# A search among crystals of space group Cmmm for a given longitudinal speed of sound

This page tracks a search through 8 crystals of space group Cmmm for a longitudinal speed of sound of 8.105 km/s within 0.200 km/s, with each candidate calculated separately in CP2K at the LDA level. From previous calculations we already know the mean nearest-neighbour distance of each candidate. These values are listed here.

<table>
<tr><th>candidate</th><th>mean nearest-neighbour distance (Å)</th></tr>
<tr><td>SnPb3Se4</td><td>2.9739</td></tr>
<tr><td>MoGeO4</td><td>1.8802</td></tr>
<tr><td>ZrGeO4</td><td>1.9223</td></tr>
<tr><td>SnPb3Te4</td><td>3.1521</td></tr>
<tr><td>LaNi2Cu3</td><td>2.4945</td></tr>
<tr><td>SnPb3S4</td><td>2.8739</td></tr>
<tr><td>Te</td><td>3.1541</td></tr>
<tr><td>TiSiO4</td><td>1.8102</td></tr>
</table>

Earlier results for crystals of space group Cmmm show that those with a larger mean nearest-neighbour distance mostly have a lower longitudinal speed of sound, and this guides which candidate to try next.

1. For SnPb3S4, the first candidate, the calculation yields 3.905 km/s.
2. Because the result is too low, we choose ZrGeO4 next, whose mean nearest-neighbour distance of 1.9223 Å is smaller. Its value is 8.075 km/s.

That matches the target of 8.105 km/s closely enough, and this crystal is the one the search was after.